### Search among crystals that contain tellurium for a target effective electron mass

Of 10 crystals that contain tellurium, which reaches an effective electron mass of 0.68 mₑ, within 0.03 mₑ? Calculations with LAK in VASP answer this, one candidate at a time. Earlier calculations give the minimum direct gap for each candidate, as follows.

```
candidate,structure,minimum direct gap (eV)
KLaTeS,R3m,2.568
KTeCN,Pbcm,3.296
Mg2Cd2TeSe3,Cm,1.646
Zn2TeSe,P3m1,1.156
CdTe,zinc blende,1.118
KScTeS,R3m,1.767
TeO2,P4_12_12,3.617
Ga2TeSeS,Cc,2.496
Zn5TeSeS3,Imm2,1.834
WPb2TeO8,I-4,3.334
```

Earlier results for crystals that contain tellurium show that a larger minimum direct gap mostly goes with a larger effective electron mass. This guides the choice of candidates. Starting with KTeCN gives an effective electron mass of 0.89 mₑ. This is too high, so the next candidate has a smaller minimum direct gap: KLaTeS, with 2.568 eV. It gives 0.68 mₑ. That is close enough to the target, and this crystal is the one looked for.